The task is to find a crystal among 13 crystals of three elements whose volume per atom is 13.043 Å³. A deviation of 0.800 Å³ is allowed. We calculate one candidate after another with PBEsol in GPAW 26.7.0. The table below lists the candidates with their known mean atomic mass.

```
candidate  structure  mean atomic mass (u)
NbGa2Ni9      P4/mmm                    63
CoAgSn2        P-3m1                   101
V6CdGe          Pm-3                    61
K2Pb3Bi         R-3m                   151
TiWGe2          P4mm                    94
Cd2PI           P3m1                    96
Ti5MoC6         C2/m                    34
TiCu2Au       P4/mmm                    93
ZnCdSe2           Cm                    84
Al4CoOs3       Im-3m                    92
Zn3BiP          Pmm2                    87
Mg2MoB6       P6/mmm                    23
ZnAg2Sn      Heusler                   100
```

For crystals of three elements, earlier results link two properties. A higher mean atomic mass mostly comes with a larger volume per atom. We pick candidates with this in mind.

1. The first candidate is Zn3BiP. Its volume per atom comes out as 21.461 Å³.
2. The result is above the target. The next candidate should have a lower mean atomic mass. We take V6CdGe, whose mean atomic mass is 61 u. It gives 13.834 Å³.

This is the crystal we were looking for. The search stops here.